### Search over strain along [111] under uniaxial stress for a set band gap of ZnAl2O4 (spinel)

The question is which strain along [111] under uniaxial stress brings the band gap of ZnAl2O4 (spinel) to 3.74 eV, within 0.01 eV. Calculations with PBEsol in GPAW 26.7.0 answer it. The set of possible settings is limited to 0, +0.75, +1.5 and +2.25 %.

The search starts at 0 %. The result is 3.93 eV. The first setting lay at the edge of the range. The resulting value was too high. The search could only continue in one direction. It continued with +1.5 %. The value there is 3.81 eV.

Fitting a straight line to the last two points puts the target at about +2.37 %. The run at +2.25 %, the nearest option, gives 3.74 eV. This is within the tolerance. The search ends.